### Tuning the volume per atom of Ru (hcp) by pressure

This section describes a search for the pressure that brings the volume per atom of Ru (hcp) to 13.59 Å³, with a tolerance of 0.03 Å³. All runs use MACE-MPA-0 in MACE 0.3.16. Runs are restricted to the settings 0, 4, 8, 12 and 16 GPa.

The initial setting is 0 GPa, for which the calculation gives 13.86 Å³. So far the result is too high. It is known that pressure lowers the volume per atom. The search is therefore moved to 4 GPa, and 13.71 Å³ is obtained. The last two runs are joined by a straight line, which meets the target at roughly 7.2 GPa. A run at 8 GPa, the nearest available setting, yields 13.57 Å³. The search therefore ends, the target of 13.59 Å³ having been reached within the tolerance after three runs.